Here we search for the share of Se replaced by S that brings the lattice parameter b of CdPb3Te2Se2 (R-3m) to 4.3354 Å, to within 0.0040 Å. Each trial is a calculation with PBEsol in SIESTA. Only 0, 33.3, 50, 83.3 and 100 % are available as settings for the runs, and any answer must be chosen from among them.

The first run is made at 0 % and gives a value of 4.3952 Å. Since the first run sat at the edge of the available settings and its value was too high, all remaining candidates lie on one side. Of these, 33.3 % comes next, and it gives 4.3704 Å.

The last two runs define a straight line that crosses the target at around 80 %. At 83.3 %, the closest setting to that, the result is 4.3357 Å. This is close enough to 4.3354 Å to count as a match, so no further runs are needed. In total we made three runs.